## Finding the biaxial strain in the (0001) plane that gives WSe2 (P6_3/mmc) a chosen mean nearest-neighbour distance

At which biaxial strain in the (0001) plane does the mean nearest-neighbour distance of WSe2 (P6_3/mmc) reach 2.553 Å, within 0.001 Å? We answer this with rev-vdW-DF2 calculations in CP2K 2026.2. We can run the calculation only at -2.25, -1.5, -0.75 and 0 %.

We start the search at -0.75 %, which gives 2.548 Å.

So far the value is too low. Given that stretching a crystal usually moves its atoms apart, the search turns to 0 %, where the calculation yields 2.553 Å. The result is close enough to the target of 2.553 Å, so no further run is needed.